Among 12 tantalum-doped crystals, one with a change in volume per atom of -0.58 % to within 0.06 % is sought. Each candidate in turn is calculated with PBEsol in VASP 6.6.1. Previous calculations provide the distance to the site's neighbours for all candidates.

```
candidate   crystal structure                                                                defect  mean distance to neighbours (Å)
NbSi2C3                 I-4m2                                            Ta-doped, cell of 30 atoms                             2.07
Cs2SnI6                 Fm-3m                                            Ta-doped, cell of 36 atoms                             2.75
GeSn                     R-3m                                            Ta-doped, cell of 28 atoms                             2.58
Nb2Cr2CN                 P4mm                                            Ta-doped, cell of 24 atoms                             2.17
NbAl3                  I4/mmm                                            Ta-doped, cell of 36 atoms                             2.81
ReO3                   P6_322  Ta-doped, +1.5% biaxial strain in the (0001) plane, cell of 24 atoms                             1.97
ZrTi2                   P-6m2                                            Ta-doped, cell of 36 atoms                             2.89
WMoO6                    Cmcm                                            Ta-doped, cell of 32 atoms                             1.94
BaNaHfNbO6              F-43m                                            Ta-doped, cell of 40 atoms                             1.99
Si2GeSnO8                  Pm                                            Ta-doped, cell of 48 atoms                             2.01
Ba2Zr7O16                 R-3                                            Ta-doped, cell of 25 atoms                             2.02
LiNbO3                    R3c                                            Ta-doped, cell of 40 atoms                             1.99
```

For tantalum-doped crystals, previous results indicate that the change in volume per atom is mostly smaller where the distance to the site's neighbours is larger. The search uses this to select candidates.

Ta-doped NbAl3 is taken first, with a result of -0.05 %. The result is too high. The next candidate therefore has a larger distance to the site's neighbours: Ta-doped ZrTi2, at 2.89 Å, which gives -0.59 %. After two runs, Ta-doped ZrTi2 is found to meet the target, with -0.59 %.